For AlBiS3 (R3c), which pressure gives a lattice parameter a of 6.607 Å, to within 0.002 Å? Calculations with PBEsol, run in Quantum ESPRESSO, will tell us. Calculations can only be run at the following settings: 0, 0.5, 1 and 1.5 GPa.

Starting at 1.5 GPa, we obtain 6.586 Å. Our value is too low. It is known that pressure usually shortens the lattice parameters, so the search continues with 1 GPa. This gives 6.597 Å. A straight line through the last two runs reaches the target at about 0.55 GPa. The nearest available setting is 0.5 GPa, which gives 6.608 Å. That is within the tolerance, so the search finishes after three runs.